We want to find the biaxial strain in the (010) plane at which ReMo3S8 (Imm2) has a density of states near the Fermi level of 0.289 states/eV per atom, allowing a tolerance of 0.005 states/eV per atom. The calculations use rev-vdW-DF2 in VASP. The calculations are restricted to the following settings: -2, -1, 0, +1 and +2 %.

The first run, at 0 %, gives 0.260 states/eV per atom. The first value is too low. A run at −2 % is needed to establish the direction, and it gives 0.230 states/eV per atom. Drawing a straight line through the two most recent points gives roughly +1.9 % for the target. The closest setting we can use is +2 %, and it yields 0.332 states/eV per atom. The values at 0 % and +2 % lie on opposite sides of the target, so +1 % is chosen next. The result is 0.288 states/eV per atom. This is within the tolerance of the target, so the search ends here.